# Finding a suitable density among crystals of space group P-6m2

The task is to find, among 10 crystals of space group P-6m2, a crystal whose density is 3.038 g/cm³, to within 0.400 g/cm³. Each candidate is calculated in turn with PBE in the unnamed plane-wave code. For each candidate we already know the mean atomic mass, as the following table shows.

| candidate | mean atomic mass (u) |
|---|---|
| Si2Se | 45.05 |
| Mg3NbO2 | 32.97 |
| InCu3O3 | 50.49 |
| Sc3Al2 | 37.77 |
| Ag3Os | 128.46 |
| TiW3 | 149.85 |
| NaInCd | 83.41 |
| ScInSbP3 | 62.41 |
| V3MoS8 | 42.10 |
| LuHfF | 124.15 |

For crystals of space group P-6m2, a higher mean atomic mass has mostly gone together with a higher density in earlier results. We use this to decide which candidate to try.

For the first candidate, NaInCd, the density is 5.336 g/cm³.

Too high. ScInSbP3, with a lower mean atomic mass of 62.41 u, comes next. It yields 4.311 g/cm³.

A linear estimate from the two most recent results suggests a mean atomic mass of roughly 36.33 u. The closest candidate left is Sc3Al2, at 37.77 u, which yields 2.901 g/cm³.

That is close enough to 3.038 g/cm³, and the search ends with this crystal.